### How the biaxial strain in the (0001) plane must be set to reach the wanted volume per atom in TaNb2C3 (P-6m2)

Task: determine the biaxial strain in the (0001) plane for which the volume per atom of TaNb2C3 (P-6m2) equals 13.084 Å³ to within 0.040 Å³, using PET-MAD-S 1.6 calculations in UPET 0.3.1. We may carry out runs at -1.2, 0, +1.2 and +2.4 % and at no intermediate or additional settings.

The first run, at −1.2 %, gives 12.802 Å³. The value so far is too low. Since stretching a crystal usually gives it more volume, the next setting to try is 0 %, which gives 13.093 Å³. This is within the tolerance of the target, so the search ends here.